Question: which of 12 crystals of space group P-43m has a minimum direct gap of 1.5 eV, within 0.2 eV? Method: G0W0@PBE in VASP 6.6.1, one candidate per run. All calculations start from structures that had been relaxed with PBEsol.

For all candidates, the mean atomic mass is known in advance. It is listed here.

```
candidate	mean atomic mass (u)
Hf3TiO8	59.28
SrLi3GaTe4	76.51
InB3N4	25.41
Al3InP4	39.96
Y3AlN4	43.72
Si3Ge4Sn	61.69
Al3InAs4	61.93
Tl4SnS4	118.27
Mg4ZrN4	27.16
NaSrIn3P4	64.33
Al4AsP3	34.47
Al3InSb4	85.35
```

Within crystals of space group P-43m, the minimum direct gap is mostly smaller where the mean atomic mass is higher. Earlier results show this trend. It guides which candidate comes next.

Starting with SrLi3GaTe4 gives 2.0 eV.

The result is above the target. The next candidate should have a higher mean atomic mass. Al3InSb4, at 85.35 u, gives 1.4 eV.

The crystal meets the target. No further candidates are needed.